The band gap of CsPbCl3 (cubic perovskite) is to be brought to 1.851 eV, within 0.008 eV, by adjusting the biaxial strain in the (001) plane. Each setting is calculated with PBEsol using VASP 6.6.1. Calculations are available only at the following settings: -1, -0.5, 0, +0.5 and +1 %.

A first calculation at 0 % gives 1.828 eV.

The value is too low. As a single run gives no direction, a second is made at +0.5 %, giving 1.850 eV. The result agrees with the target of 1.851 eV within the tolerance, so the search stops here.